Using SCAN in GPAW, we went through 10 crystals of three elements one candidate at a time, looking for one with a band gap of 1.30 eV, within 0.20 eV. We used structures that had previously been relaxed with PBEsol.

Below, the candidates are listed together with their known mean atomic mass.

```
candidate  structure  mean atomic mass (u)
BaCaF4          R-3m                 42.23
Cd2SeS           R3m                 83.96
TiTaGe2         Immm                 93.52
CsCuO           Cmcm                 70.82
AlCuO2      P6_3/mmc                 30.63
CaCd2Sb2       P-3m1                101.68
Ga3AlN4           Pm                 36.52
Hf3TiO8        P-4m2                 59.28
Zr3Hf2O10       C2/m                 52.71
ScGaN2          P3m1                 35.67
```

Earlier work on crystals of three elements shows that their mean atomic mass and band gap mostly move in opposite directions: a higher mean atomic mass tends to mean a smaller band gap. This informs our choice.

1. Calculating BaCaF4 first, we find a band gap of 7.09 eV.
2. Being above the target, this calls for a candidate with a higher mean atomic mass. CaCd2Sb2, at 101.68 u, gives 0.26 eV.
3. Following a straight line through the previous two results, the target lies at a mean atomic mass of about 92.63 u. We therefore take TiTaGe2, whose mean atomic mass of 93.52 u is closest among the rest, and obtain 0.00 eV.
4. The result for TiTaGe2 moved away from the target, against the rule of thumb, so the mean atomic mass is not all that matters here. We continue the search. Since the value is too low, the next candidate should have a lower mean atomic mass. We chose CsCuO, with 70.82 u, and found 1.36 eV.

This is within the tolerance of the target value, so this crystal is the one we were looking for, found after four runs.